# A search among crystals that contain lithium for a specified maximum zone-centre phonon frequency without LO shift

Which of 14 crystals that contain lithium has a maximum zone-centre phonon frequency without LO shift of 186.68 cm⁻¹, within 30.00 cm⁻¹? The maximum zone-centre phonon frequency without LO shift is calculated for one candidate at a time with SevenNet-l3i5 in SevenNet.

Earlier calculations provide the volume per atom for every candidate, as given in the following table.

| candidate | volume per atom (Å³) |
|---|---|
| NaLiTa2O6 (Cmmm) | 11.96 |
| Li4CuF5 (I4/mmm) | 9.60 |
| LiAu3O2 (R-3m) | 16.27 |
| BaLiAs (P-6m2) | 27.74 |
| LiWO3 (R-3c) | 10.99 |
| LiCu2F4 (spinel) | 11.79 |
| LiCuBr2 (P4/mmm) | 19.91 |
| LiPtGe2 (Pnnm) | 16.28 |
| LiScNbS4 (P2/m) | 19.54 |
| RbLiTa2O6 (R32) | 12.82 |
| SrLi (CsCl type) | 38.29 |
| NaLiTa2O6 (R32) | 11.63 |
| Li2Au3H6 (C2/m) | 12.57 |
| Li2NbBiO6 (R3) | 12.39 |

Among crystals that contain lithium, a larger volume per atom has in earlier results mostly gone together with a lower maximum zone-centre phonon frequency without LO shift. The search makes use of this tendency.

1. NaLiTa2O6 (Cmmm) is calculated first. Its maximum zone-centre phonon frequency without LO shift is 870.85 cm⁻¹.
2. Since the value exceeds the target, the next candidate has a larger volume per atom. This is BaLiAs (27.74 Å³), which yields 318.08 cm⁻¹.
3. The value lies above the target. Moving to a larger volume per atom, the next choice is SrLi (volume per atom: 38.29 Å³), with the result 210.11 cm⁻¹.

This crystal therefore meets the requirement, and the search concludes after three runs.